### Locating the biaxial strain in the (001) plane at which LiF (rock salt) reaches the wanted minimum direct gap

At which biaxial strain in the (001) plane does the minimum direct gap of LiF (rock salt) come to 8.92 eV, within 0.01 eV? We answer this with PBE runs in VASP 6.6.1. We can run the calculations only at -0.5, 0, +0.5 and +1 %.

The run at 0 % gives 8.88 eV. Too low so far, and the direction is unclear from a single run. We add a run at -0.5 %: 8.92 eV. That lies close enough to 8.92 eV, and the search ends after two runs.